The maximum zone-centre phonon frequency without LO shift of HfO2 (P4_2/nmc) as a function of biaxial strain in the (001) plane

The aim is to find the biaxial strain in the (001) plane at which the maximum zone-centre phonon frequency without LO shift of HfO2 (P4_2/nmc) reaches 671.7 cm⁻¹, within 3.0 cm⁻¹. This is determined by a series of PBE calculations in Quantum ESPRESSO. Within this study, a crystal can be evaluated at -2, -1, 0, +1 and +2 % only.

A first calculation is made at 0 % and returns 651.0 cm⁻¹. This is below the target, and a single run does not show in which direction to move. A second run is therefore made at -2 %, giving 692.3 cm⁻¹. A linear estimate from the last two runs places the target near -1.0 %. The closest setting available is -1 %, which yields 671.9 cm⁻¹. The target of 671.7 cm⁻¹ is thereby met within the tolerance, and the search stops here.

The following table summarises all runs in the sequence in which they were performed.

```
strain (%),"max. phonon at Γ, no LO shift (cm⁻¹)"
0,651.0
-2,692.3
-1,671.9
```